Calculations with PBE, run in VASP, were used to find the thickness of a film with (110) faces that brings the density of states near the Fermi level of ScAg (CsCl type) to 1.280 states/eV per atom, allowing a deviation of 0.004 states/eV per atom. Calculations for this entry are available only at 4.9, 7.3, 9.7 and 12.2 Å.

Starting at 7.3 Å, the calculation gives 1.271 states/eV per atom. That falls short of the target, but one run alone does not reveal the direction to take. A second run at 9.7 Å yields 1.124 states/eV per atom.

The value moved in the wrong direction, so the search turns around to 4.9 Å, which yields 1.281 states/eV per atom. The result lies within the allowed deviation from the target, so the search ends after three runs.

Below, the same runs are set out one per row, following the order in which they were made.

| thickness (Å) | DOS within 0.2 eV of the Fermi level (states/eV per atom) |
|---|---|
| 7.3 | 1.271 |
| 9.7 | 1.124 |
| 4.9 | 1.281 |